## Adjustment of the strain along [0001] under uniaxial stress to reach a chosen basal-plane lattice thermal conductivity at 300 K for MgBe2N2 (P-3m1)

The aim here is to find the strain along [0001] under uniaxial stress at which MgBe2N2 (P-3m1) has a basal-plane lattice thermal conductivity at 300 K of 43.2 W/(m K), within 0.3 W/(m K), using PET-MAD-S 1.6 calculations in UPET 0.3.1. The permitted settings are fixed at -1, -0.5, 0, +0.5 and +1 %, and no other values can be requested.

A first calculation at +1 % returns 38.7 W/(m K).

With the first run at the limit of the range giving too low a value, the remaining settings all lie on one side of it. Of these, +0.5 % is taken next. The result is 40.6 W/(m K).

A linear estimate from the last two results puts the target at roughly −0.18 %, so the next run is at 0 %. It gives 42.4 W/(m K).

The step was not large enough. Going on to −1 % gives 45.3 W/(m K).

Drawing a straight line through the two most recent points suggests about −0.28 %. The closest setting that can be used is −0.5 %, yielding 43.9 W/(m K).

As the neighbouring settings −0.5 % and 0 % bracket 43.2 W/(m K) but both miss the tolerance, the search closes without a result. The nearest value is 43.9 W/(m K), obtained at −0.5 %, and a straight line between the two results meets the target at approximately −0.27 %.